Search over strain along [001] under uniaxial stress for a chosen uniaxial stress of Mg3Zn2O5 (C2/m)

This search determined the strain along [001] under uniaxial stress at which the uniaxial stress of Mg3Zn2O5 (C2/m) equalled 8.4 GPa within 0.8 GPa, using rigid-ion Morse in LAMMPS. Calculations could be carried out only at -3, -1.5, +1.5 and +3 %.

Starting at +1.5 %, the calculation returned 4.2 GPa.

+3 % was tried next and gave 8.5 GPa. It had been chosen because the value was too low and because more stretching needs more tensile stress. With this value inside the tolerance, the search was complete after two runs.